At what biaxial strain in the (0001) plane does RbLaAsCl (R3m) reach a volume per atom of 34.50 Å³, within 0.04 Å³? To find out, I run calculations with SevenNet-0 in SevenNet. The calculations can be set up at -1, -0.5, 0, +0.5 and +1 %, and at no other settings.

Starting at 0 %, the calculation gives 34.31 Å³. So far the result is too low. It is known that stretching a crystal usually gives it more volume. That points to +1 % as the next setting, and it gives 34.73 Å³. A linear estimate from the last two points puts the target near +0.45 %. I run at +0.5 %, the closest setting, and get 34.52 Å³. With this result inside the tolerance, the search is complete after three runs.